Which of 13 crystals that contain gallium has a band gap of 3.754 eV, within 0.080 eV? The band gap is calculated for one candidate at a time with PBEsol in the unnamed code. The formation energy of each candidate, known from earlier calculations, is listed below.

```
candidate,formation energy (eV/atom)
Ga3RuC4 (Immm),0.76
Mg2VGaP4 (I-4),-0.28
AlGa3As2P2 (Pm),-0.40
Al2GaInS6 (Cm),-0.80
NbGaPb2O6 (Amm2),-1.91
AlGa7Bi8 (P-4m2),0.06
LaGaO3 (R-3c),-2.77
Ga2TlCuTe4 (I-42m),-0.09
GaIn2 (fluorite),0.05
Al2Ga4PN5 (C2),-0.64
LuGa4In3O12 (R3),-1.91
AlGa2SbAs2 (Imm2),-0.24
GaInAsN (Pmm2),-0.01
```

Earlier results for crystals that contain gallium show that those with a higher formation energy mostly have a smaller band gap, which guides the choice of candidates.

1. The first candidate, GaIn2, gives a band gap of 0.000 eV.
2. Since the value is too low, LaGaO3 follows, with its lower formation energy of −2.77 eV/atom. The result is 3.700 eV.

This crystal is therefore the one sought, and the search ends.